# Strain normal to the plane of FeRu2Sn (Heusler) versus biaxial strain in the (001) plane: search for a target value

Runs with PBEsol in VASP 6.6.1 determine at which biaxial strain in the (001) plane the strain normal to the plane of FeRu2Sn (Heusler) comes to -2.378 %, within 0.300 %. The available settings are limited to -2.4, -1.2, +1.2 and +2.4 %.

A first run at +1.2 % gives -1.265 %. The value so far is too high. Since a crystal that is stretched in a plane usually gets thinner across it, the next setting is +2.4 %, which gives -2.430 %.

The result meets the target of -2.378 % within tolerance, so the search stops here, after two runs. An interpolation between runs gives about +2.35 % for exactly -2.378 %.